We sought the biaxial strain in the (001) plane at which the volume per atom of ZrTi2PtSi4 (Pm) reaches 15.338 Å³ to within 0.008 Å³, using MACE-MPA-0 calculations in MACE 0.3.16. Runs are available at -1.5, -1, -0.5 and 0 % and at no other settings.

The search started at -0.5 %, where the value obtained was 15.360 Å³. It is known that stretching a crystal usually gives it more volume. With the current value too high, the search moved to -1 %, where the result was 15.319 Å³. Although the target of 15.338 Å³ is bracketed by the results for -1 % and -0.5 %, two neighbouring settings, neither lies within the tolerance, so the search stops without a match. The closest result is 15.319 Å³, obtained with -1 %. Interpolating linearly, the target would be reached at roughly -0.77 %.